Using PBEsol in the unnamed code, we calculate the minimum direct gap of 12 films that contain scandium one by one until a value of 4.2 eV, within 0.1 eV, is found. Earlier calculations provide the mean nearest-neighbour distance of every candidate. These values are collected in the following table.

```
candidate              crystal structure                    film  mean nearest-neighbour distance (Å)
ScInCu2O4(11-20)                   P-3m1                   6.5 Å                               1.8680
ScZrTaO6(100)                     P4_2nm                   9.6 Å                               1.9528
Sc2TiSiO7(010)                        Cm                  13.0 Å                               1.7732
Sc2GeTe3Se(010)                     Imm2                  14.5 Å                               2.7123
ScTlS2(11-20)                   P6_3/mmc                   5.6 Å                               2.5791
Sc2Si2O7(110)                       C2/m                  15.2 Å                               1.7094
ScVO4(101)                        I4_1/a                  13.2 Å                               1.7803
Sc2AlInN4(010)                        Cm                   4.7 Å                               1.9908
Sc5Al5In10Sb4N16(010)                  –  8 Å, Sb at the surface                               2.0581
Sc3AlN4(010)                        C2/m                   7.7 Å                               2.0343
YScN2(010)                          C2/m                   6.6 Å                               2.1164
Sc4AlN5(100)                        I4/m                   6.9 Å                               2.0494
```

To guide the choice, we rely on earlier results for films that contain scandium: in these, a larger mean nearest-neighbour distance is mostly found together with a smaller minimum direct gap.

Our first calculation is for Sc2GeTe3Se(010), and the result is 0.5 eV. The result lies below the target, and we therefore turn to a crystal with a smaller mean nearest-neighbour distance: ScInCu2O4(11-20), whose mean nearest-neighbour distance is 1.8680 Å. It gives 0.6 eV. To raise the value, the next candidate is Sc2Si2O7(110), with a smaller mean nearest-neighbour distance, namely 1.7094 Å. Its result is 4.2 eV. This crystal therefore meets the target of 4.2 eV within the tolerance, and the search ends after three runs.